Calculations with PET-MAD-S 1.6 in UPET are made, candidate by candidate, to find which of 8 crystals that contain selenium reaches a mean nearest-neighbour distance of 2.746 Å within 0.030 Å.

For every candidate, the mean atomic mass is available in advance, as listed here.

| candidate | mean atomic mass (u) |
|---|---|
| SeO2 (P4_2/mnm) | 37 |
| SrCaSn2Se6 (Imm2) | 84 |
| CdHg4Te4Se (P1) | 150 |
| Mg3CdHgSe5 (Imm2) | 78 |
| CdSe2O5 (C2/c) | 44 |
| NaYSe2 (R-3m) | 67 |
| Zn4TeSe2S (Pm) | 72 |
| Mg7PbTe2Se6 (Amm2) | 69 |

The choice is guided by earlier results for crystals that contain selenium, in which a higher mean atomic mass mostly came with a larger mean nearest-neighbour distance. The search starts with CdSe2O5, which gives 1.765 Å. With the result too low, CdHg4Te4Se is calculated next, as its mean atomic mass of 150 u is higher. The value obtained is 2.764 Å. This crystal is therefore the one sought, and the search ends after two runs.